Using PW91 in SIESTA, we calculate the maximum zone-centre phonon frequency without LO shift of 8 crystals that contain magnesium one by one until one reaches 281 cm⁻¹ within 20 cm⁻¹. The table below lists the mean nearest-neighbour distance of every candidate from earlier calculations.

| candidate | mean nearest-neighbour distance (Å) |
|---|---|
| MgCdTeS (P3m1) | 2.5890 |
| MgSnN2 (P3m1) | 2.0839 |
| MgSiN2 (R3m) | 1.8028 |
| Mg3As2 (P-3m1) | 2.7038 |
| MgAlIr2 (Heusler) | 2.6491 |
| Mg3TeSeS (P3m1) | 2.5860 |
| MgGeN2 (R3m) | 1.9102 |
| Mg2Si (antifluorite) | 2.7709 |

The search draws on earlier results for crystals that contain magnesium, in which the maximum zone-centre phonon frequency without LO shift is mostly lower where the mean nearest-neighbour distance is larger. For Mg3TeSeS, the first candidate, we obtain a maximum zone-centre phonon frequency without LO shift of 345 cm⁻¹. Too high. The next candidate, MgAlIr2, has a larger mean nearest-neighbour distance (2.6491 Å) and yields 363 cm⁻¹. Contrary to the rule of thumb, MgAlIr2 takes the value further from the target. The mean nearest-neighbour distance alone does not decide the outcome, and we continue. Since the value lies above the target, we choose a larger mean nearest-neighbour distance and calculate Mg2Si (2.7709 Å), which gives 279 cm⁻¹. With this result the search finds its crystal and stops after three runs.